Aim: to find the share of La replaced by Ce at which the density of LaIr3 (R-3m) reaches 16.98 g/cm³, within 0.05 g/cm³. Method: PBEsol calculations in GPAW 26.7.0. Calculations can be carried out at the following settings only: 0, 33.3, 66.7 and 100 %.

Run 1, at 100 %, gives 17.06 g/cm³. The first run used an end setting of the range and its result was too high, so only settings on one side remain. The next is 66.7 %, which gives 16.83 g/cm³. Settings 66.7 % and 100 % are neighbours, and the target of 16.98 g/cm³ lies between their results. Neither result is acceptable. The closest is that for 100 %, namely 17.06 g/cm³, and linear interpolation between the two suggests the target would be met at about 88 %.